At what biaxial strain in the (0001) plane is the minimum direct gap of Cd2TeSe (R3m) equal to 0.533 eV, within 0.009 eV? r2SCAN+D4 calculations in VASP 6.6.1 give the answer. The available settings are -3, -1.5, 0, +1.5 and +3 %, and no others can be run.

A run at 0 % yields 0.654 eV.

Too high. One point gives no direction, so the next run is at +1.5 %, with 0.688 eV.

Wrong direction. The next run is on the other side, at −3 %, with 0.539 eV.

This is within the tolerance of the target, so the search ends.